The question is at which biaxial strain in the (001) plane the density of Al6CoRhRu4 (P4mm) reaches 7.639 g/cm³, within 0.010 g/cm³. We answer it with PBEsol calculations in GPAW. We can only run the calculation at a fixed set of settings, namely 0, +0.75, +1.5 and +2.25 %.

Starting at 0 %, the result is 7.780 g/cm³.

The current value is too high. It is known that stretching a crystal usually lowers its density. Following that, the next setting is +0.75 %, with a result of 7.710 g/cm³.

Using a straight line through the two latest runs, we'd expect the target at about +1.51 %. We run the nearest setting, +1.5 %, and get 7.638 g/cm³.

Since this is within the tolerance of the target value, there is no need for another run.